### How the biaxial strain in the (001) plane was adjusted to set the in-plane stress of GaAlAs2 (P-4m2)

For GaAlAs2 (P-4m2), we looked for the biaxial strain in the (001) plane at which the in-plane stress was 0.79 GPa, give or take 0.20 GPa. We ran GFN1-xTB in tblite at one setting after another. We could only run calculations at -2, -1, +1 and +2 %, so we limited the search to these settings.

At -2 %, the first calculation gave -1.80 GPa. We were too low at this stage. Since more stretching needs more tensile stress, we moved to +1 %, on the side that should correct this. That run gave 0.77 GPa. That was close enough, and the search ended here.